At what biaxial strain in the (001) plane does NbP (I4_1md) reach a density of 6.504 g/cm³, within 0.008 g/cm³? I addressed this with a series of PBEsol calculations in GPAW 26.7.0. Calculations can be carried out only at the following settings: -0.8, 0, +0.8 and +1.6 %.

I started the search at 0 %, which gave 6.618 g/cm³. The value obtained so far was too high. Since stretching a crystal usually lowers its density, I chose +0.8 % as the next setting, which gave 6.555 g/cm³. From a linear estimate through the last two points, the target should lie at roughly +1.45 %. I chose +1.6 % as the nearest available setting, which gave 6.501 g/cm³. With this value inside the tolerance, I stopped the search after three runs in total.